The aim is to determine the biaxial strain in the (0001) plane for which Al3In3As2N4 (P3m1) attains a mean nearest-neighbour distance of 2.1080 Å, within a tolerance of 0.0008 Å. The calculations are carried out in VASP 6.6.1 with r2SCAN. Calculations are available only at the following settings: -1.5, -0.75, 0, +0.75 and +1.5 %.

At -1.5 %, the initial calculation yields 2.1043 Å. So far the result is too low. It is known that stretching a crystal usually moves its atoms apart. The search therefore moves to -0.75 %, which yields 2.1082 Å. With this result inside the tolerance, the search is complete after two runs. By interpolation between the results, the setting for exactly 2.1080 Å is estimated at about -0.788 %.